At which biaxial strain in the (11-20) plane does the in-plane stress of LiNbO3 (R3c) reach −1.99 GPa, within 0.30 GPa? We answer this with r2SCAN calculations in the unnamed plane-wave code. Only the settings -1, -0.5, +0.5 and +1 % are available for runs.

We start at −1 % and obtain −2.61 GPa. The value so far is too low. Since more stretching needs more tensile stress, the next setting is −0.5 %, which gives −1.28 GPa. Neither −1 % nor −0.5 % gives a result within the tolerance, although the target −1.99 GPa lies between them and no setting lies in between. Of the two, −1 % is closer, with −2.61 GPa. A linear estimate places the target at about −0.77 %.